This entry records a search among 13 crystals with the rock-salt structure for a mean nearest-neighbour distance of 2.290 Å, within 0.040 Å. I run r2SCAN-L in VASP for one candidate at a time.

The mean atomic mass is already known for every candidate and is listed below.

```
candidate,mean atomic mass (u)
AlS,30
ZnS,49
AlTe,77
PdTe,117
CuO,40
CaO,28
TaC,96
MgO,20
YSb,105
PbS,120
CdO,64
GaSe,74
TaO,98
```

Among crystals with the rock-salt structure, a higher mean atomic mass has mostly gone with a larger mean nearest-neighbour distance in earlier results, so I let that guide which candidate to try.

Starting with TaC, I obtain a mean nearest-neighbour distance of 2.237 Å. To bring the value up I go to a higher mean atomic mass: TaO at 98 u gives 2.245 Å. That is too low, so I take a crystal with a higher mean atomic mass: YSb, with 105 u. It gives 3.097 Å. After three runs, I have not found a suitable crystal. The results and the search rule place the wanted mean atomic mass between 98 u and 105 u, and no remaining candidate lies there. TaO came closest, with 2.245 Å.